The question is which of 12 crystals that contain tin has a transverse speed of sound of 1.868 km/s, within 0.100 km/s. The transverse speed of sound is calculated for one candidate at a time with MACE-MPA-0 in MACE 0.3.16. The candidates and their mean nearest-neighbour distances, as obtained in earlier calculations, are as follows:

```
candidate	structure	mean nearest-neighbour distance (Å)
Cu4SiGeSn2O12	R3	1.9321
CuSnP2	I-42d	2.3578
GeSnPb3	Cm	2.8325
Mg4ZrSnO8	F-43m	2.0276
Al2Cd3SnO8	Cm	1.9976
MgSnN2	P3m1	2.0654
Si11Sn	Cm	2.3848
Si3Ge9Sn4	Cm	2.4836
SnSO	P2_13	2.3150
Ti4Pt4Sn3Pb	P-43m	2.6910
Rb3KSn2I12	P1	3.1004
LiLaSn2O6	P4/mmm	2.1905
```

The choice of candidates is guided by earlier results for crystals that contain tin, in which a larger mean nearest-neighbour distance has mostly gone together with a lower transverse speed of sound. First up is Si11Sn, with a result of 3.602 km/s. That is too high, so the next candidate should have a mean nearest-neighbour distance that is larger: Rb3KSn2I12, with 3.1004 Å. It gives 0.745 km/s. A straight line through the last two results puts the target at a mean nearest-neighbour distance of about 2.8191 Å. Of the remaining candidates, GeSnPb3 comes closest at 2.8325 Å, and it gives 1.023 km/s. As the result lies below the target, the search continues with Si3Ge9Sn4, where the mean nearest-neighbour distance is smaller at 2.4836 Å, and obtains 2.343 km/s. From a straight line through the last two points, the target should lie at a mean nearest-neighbour distance of around 2.6092 Å. Ti4Pt4Sn3Pb, at 2.6910 Å, is the closest of those left and gives 2.074 km/s. Unfortunately this one ends without a hit. Every result so far, read together with the rule that steered the search, points to a mean nearest-neighbour distance between 2.6910 Å and 2.8325 Å, and none of the candidates we haven't tried yet lies in that range. For the record, Ti4Pt4Sn3Pb came closest to 1.868 km/s with 2.074 km/s.